The question here is the strain along [001] under uniaxial stress at which the mean nearest-neighbour distance of BaBiO3 (C2/m) comes to 2.271 Å, within 0.001 Å. It is answered by calculations with PBEsol in GPAW 26.7.0. Calculations can be done at 0, +1.5, +3 and +4.5 % and at no other setting.

The search begins at +1.5 %, with a result of 2.265 Å.

It is known that stretching a crystal usually moves its atoms apart. With the current value too low, the search continues at +4.5 %, which yields 2.278 Å.

A straight line through the two latest results crosses the target near +2.9 %. The closest available setting is +3 %, and it yields 2.271 Å.

With this value the target of 2.271 Å is met, and no further run is needed.

The table below lists every run described above, in the order in which it was made.

```
strain (%)	mean nearest-neighbour distance (Å)
1.5	2.265
4.5	2.278
3	2.271
```